Calculations with Stillinger-Weber in LAMMPS 22 Jul 2025 serve to find the strain along [111] under uniaxial stress that brings the mean nearest-neighbour distance of CdS (zinc blende) to 2.5276 Å, to within 0.0006 Å. Calculations are available only at -0.75, 0, +0.75 and +1.5 %, so the answer must be chosen from these settings.

Starting at 0 % gives 2.5266 Å.

Because stretching a crystal usually moves its atoms apart, a value that is too low calls for a move to +1.5 %. That setting gives 2.5294 Å.

A straight line through the last two runs reaches the target near +0.54 %. The nearest available setting, +0.75 %, gives 2.5280 Å.

With this result inside the tolerance, the search stops.